### Biaxial strain in the (0001) plane as a route to a target strain normal to the plane in Si3Ge (R3m)

To find the biaxial strain in the (0001) plane that brings the strain normal to the plane of Si3Ge (R3m) to −0.53 % within 0.10 %, runs with SevenNet-l3i5 in SevenNet are made at several settings. Runs could be performed at -1.5, -0.75, +0.75 and +1.5 % and at no other settings.

The first run, at −0.75 %, gives 0.51 %. Here the value was too high, and a crystal that is stretched in a plane usually gets thinner across it. The next setting chosen on that basis was +1.5 %, giving −0.95 %. A straight line through the last two runs reaches the target at about +0.85 %. The nearest available setting is +0.75 %, which gives −0.48 %. That result is within the tolerance, and no further runs were needed.